Objective: find the thickness of a film with (001) faces at which the density of states near the Fermi level of Co (fcc) reaches 1.194 states/eV per atom within 0.007 states/eV per atom. Each run is a PBEsol calculation in VASP 6.6.1. Runs are available only at the following settings: 5.2, 8.7, 12.2 and 15.7 Å.

First run: setting 15.7 Å, result 1.171 states/eV per atom.

The initial run, at the outermost available setting, gave a value that is too low. One side of the range is left. 8.7 Å is tried next and yields 1.192 states/eV per atom.

The result agrees with the target of 1.194 states/eV per atom within the tolerance. The search is complete after two runs.